The question was at which biaxial strain in the (0001) plane the in-plane stress of Ba3Si6N4O9 (P3) reaches 5.894 GPa, within 0.600 GPa. I answered it with PBEsol calculations in GPAW. Runs are possible at -3, -1.5, +1.5 and +3 % and at no setting in between.

The first run, at -3 %, gave -6.715 GPa.

With the current value too low, and given that more stretching needs more tensile stress, the sensible next step was +1.5 %. It produced 3.007 GPa.

A linear estimate from the last two runs gives about +2.8 %. Running at +3 %, the nearest setting available, gave 5.859 GPa.

This lands close enough to the target of 5.894 GPa, and the search ended after three runs.

All of the runs above are collected here in the order I ran them.

| strain (%) | in-plane stress (GPa) |
|---|---|
| -3 | -6.715 |
| 1.5 | 3.007 |
| 3 | 5.859 |